# Tuning the lattice parameter b of CdGeSn2O4 (Cm) by pressure

Goal: a lattice parameter b of 4.609 Å for CdGeSn2O4 (Cm), within 0.003 Å, by choice of pressure. The runs are done with rev-vdW-DF2 in VASP. The choice of settings is limited to 0, 1.5, 3 and 4.5 GPa.

Starting at 0 GPa gives 4.652 Å. So far the result is too high. We know that pressure usually shortens the lattice parameters. This points to 1.5 GPa as the next setting, which gives 4.628 Å. Fitting a straight line to the last two results puts the target near 2.7 GPa. The run at 3 GPa, the nearest setting, gives 4.607 Å. The deviation from the target of 4.609 Å is within the tolerance, so no further runs are needed.